## A target bulk modulus among crystals of four elements

Candidates: 13 crystals of four elements. Target bulk modulus: 48.08 GPa, within 9.00 GPa. Method: PET-OMat-S in UPET 0.3.1, one candidate at a time. Earlier calculations supply the volume per atom for each candidate. The table below gives them.

```
candidate,volume per atom (Å³)
Be3Cd2TeS4 (R3m),20.1
TaWSiC (Pmm2),13.8
ZrMnOsMo (I-4m2),15.6
CoIrRuSi6 (I4mm),14.6
Hf2Ta3CN4 (Cm),11.3
GaInSbAs (R3m),30.2
HfTaNbN3 (P3m1),11.2
TaNb2PdSi4 (Pm),15.6
In2Co3Pd3Bi2 (Pmm2),18.7
MgVPBr (P4/mmm),19.2
TaNb3VN5 (Cm),10.6
Ti2TaAlRu4 (P4/mmm),14.7
MnZnAlCu (P4mm),13.2
```

Earlier results cover crystals of four elements. In these, the bulk modulus is mostly lower where the volume per atom is larger. The search uses this as a guide. CoIrRuSi6 is calculated first. It gives 161.93 GPa. The result is too high. Next is Be3Cd2TeS4, with a larger volume per atom (20.1 Å³). It gives 59.49 GPa. The result exceeds the target. So the search moves to a larger volume per atom, picking GaInSbAs (30.2 Å³). The result is 45.91 GPa. This crystal fits the requirement. No further candidates are needed.